## Screening crystals of space group Fm-3m by longitudinal speed of sound

Here the search runs over crystals, not settings: 12 crystals of space group Fm-3m, each calculated in turn with SevenNet-0 in SevenNet, until one has a longitudinal speed of sound of 3.891 km/s within 0.200 km/s. From earlier calculations we already know the volume per atom for each candidate:

```
candidate,volume per atom (Å³)
Ba2NaRuO6,14.609
CaNb2O6,14.144
In6IrSi2O8,15.652
Ba6SnPbO2,33.985
Na2LiAlF6,11.281
Na2NbVO6,11.780
CaV2O6,11.803
BaCaHf2O6,14.349
Na2NbSbO6,12.677
MnW3,15.377
CaTa2O6,13.885
CsRbSb2O6,14.196
```

Earlier results show a rule for crystals of space group Fm-3m: if the volume per atom is larger, the longitudinal speed of sound is mostly lower. The choice follows this rule.

Starting with CsRbSb2O6, we get a longitudinal speed of sound of 5.962 km/s. This lies above the target. A crystal with a larger volume per atom comes next, namely In6IrSi2O8 (15.652 Å³), and the result is 4.185 km/s. To come down, we choose Ba6SnPbO2, whose volume per atom is larger, at 33.985 Å³. Its result is 3.311 km/s. After three runs, we stop. The results and the search rule point to a volume per atom between 15.652 Å³ and 33.985 Å³ for the wanted crystal. No candidate left untried has a value there. The nearest we found was 4.185 km/s, for In6IrSi2O8.